### The volume per atom of CdSeO3 (Pnma) as a function of biaxial strain in the (010) plane

Calculations with PET-OMAD-S in UPET were used to determine the biaxial strain in the (010) plane for which CdSeO3 (Pnma) reaches a volume per atom of 13.545 Å³, within 0.010 Å³. The available runs are restricted to 0, +0.8, +1.6 and +2.4 %, and intermediate settings were not computed.

At 0 %, the starting point, the result is 13.467 Å³. So far the result is too low. Because stretching a crystal usually gives it more volume, the search continued with +1.6 % and obtained 13.637 Å³. A linear estimate from the last two runs points to about +0.73 %. We used +0.8 %, as near to this as possible, and found 13.551 Å³. The result falls within the tolerance, so no further runs are needed. In total the search took three runs.